The search concerns which of 10 crystals that contain antimony has a band gap of 1.378 eV to within 0.060 eV. Candidates are evaluated one by one using MS2 in GPAW. All calculations were carried out on structures previously relaxed with PBE.

The mean atomic mass of each candidate, known beforehand, is listed below.

| candidate | structure | mean atomic mass (u) |
|---|---|---|
| GaBSb2 | R3m | 81.01 |
| TaNbSbPS2 | Cm | 81.78 |
| LiAg2SbI6 | P4/m | 110.58 |
| Al7Sb2As2P3 | P1 | 48.23 |
| AlGa5SbAs5 | Pm | 72.66 |
| Ga5In3SbAsP6 | Cm | 67.23 |
| GaInSbAs | P3m1 | 95.31 |
| Na3SbSe4 | I-43m | 63.33 |
| B3SbP2 | Imm2 | 36.02 |
| Ga2SbAs | R3m | 84.03 |

Candidates are selected on the basis that, for crystals that contain antimony, earlier results mostly link a higher mean atomic mass with a smaller band gap.

Calculation of the first candidate, Al7Sb2As2P3, gives 1.653 eV. The result lies above the target, and the next candidate is therefore Na3SbSe4, whose mean atomic mass is higher at 63.33 u. A value of 1.415 eV is obtained. The target of 1.378 eV is met by Na3SbSe4, for which 1.415 eV is obtained after two runs.